For AlRh (CsCl type), the volume per atom is to be brought to 12.983 Å³, within 0.020 Å³, by choice of pressure. Each run is a calculation with r2SCAN in the unnamed code. Only the following settings are available for calculation: 0, 1.5, 3, 4.5 and 6 GPa.

The search begins at 6 GPa, where the value is 12.854 Å³.

The last result is too low, and pressure lowers the volume per atom. Accordingly, 3 GPa is tried next. It yields 13.019 Å³.

Since the target falls between the values at 3 GPa and 6 GPa, the run at 4.5 GPa comes next. The result is 12.935 Å³.

Result: no setting is within the tolerance. The target 12.983 Å³ is bracketed by the neighbours 3 GPa and 4.5 GPa, but both miss it. Closest: 3 GPa, with 13.019 Å³. Linear estimate for the target: about 3.6 GPa.